Among 10 crystals of space group Fm-3m that contain iridium, a crystal with a lattice parameter a of 7.84 Å is sought, with a tolerance of 0.10 Å. Each candidate is calculated in turn, using PBEsol in VASP. The candidates and their known mean atomic masses are listed below.

```
candidate    mean atomic mass (u)
HfNbIr6                     178.1
SrIrPb2O6                    79.0
Cs2IrCl6                     74.5
Cs2LiIrC6N6                  38.8
Ba2SrIrO6                    65.0
Ba2IrBiO6                    77.2
HfFeIr6                     173.5
SrCd2IrO6                    60.1
TiIr7                       174.2
NbVIr6                      162.1
```

Among crystals of space group Fm-3m that contain iridium, a higher mean atomic mass mostly goes with a smaller lattice parameter a, as earlier results show. The search uses this to choose the next candidate. The first calculation is for Cs2LiIrC6N6. It yields a lattice parameter a of 10.68 Å. Since the result lies above the target, a crystal with a higher mean atomic mass is taken next: HfNbIr6, at 178.1 u, which gives 7.80 Å. With this result, the target of 7.84 Å is met within the tolerance. The crystal sought has thus been found.